We look for the strain along [100] under uniaxial stress at which Cs2LaTa2O8 (P4/mmm) has a density of 6.321 g/cm³. A deviation of up to 0.006 g/cm³ is accepted. Each run is a MACE-MPA-0 calculation with MACE 0.3.16. Runs can be done at -1.6, -0.8, 0, +0.8 and +1.6 % and nowhere else. Any answer has to come from one of these settings.

At 0 %, the first calculation gives 6.353 g/cm³.
The search stands at a value that is too high. It is known that stretching a crystal usually lowers its density. Following that, the next setting is +0.8 %. It gives 6.322 g/cm³.
That is close enough to 6.321 g/cm³. We stop after two runs.